### Strain along [11-20] under uniaxial stress required for a given transverse strain of Ru (hcp)

At what strain along [11-20] under uniaxial stress does the transverse strain of Ru (hcp) equal -0.16 % to within 0.03 %? This is determined by OFR2 calculations in VASP. Calculations are available only at the following settings: -1.5, -0.75, +0.75 and +1.5 %.

Starting at -1.5 %, the result is 0.35 %. The setting +0.75 % is chosen next, since the value so far is too high and a crystal that is stretched in one direction usually shrinks across it. The calculation at +0.75 % gives -0.17 %. The result, -0.17 % at +0.75 %, lies within the tolerance. The search ends after two runs. An interpolation between the runs puts the setting that gives exactly -0.16 % near +0.707 %.